### Tuning the volume per atom of FeCo2NiB2 (Cm) through the biaxial strain in the (001) plane

Calculations with PBE in Quantum ESPRESSO 7.5 are used to find the biaxial strain in the (001) plane at which FeCo2NiB2 (Cm) has a volume per atom of 8.910 Å³, to within 0.010 Å³. The choice is limited to -1, 0, +1 and +2 %, because runs were possible only at these settings.

At 0 %, the first calculation gives 8.833 Å³. Up to this point the value was too low. It is known that stretching a crystal usually gives it more volume, so the search moved to +1 % and obtained 8.915 Å³. The difference from the target is within the tolerance, and the search was complete after two runs.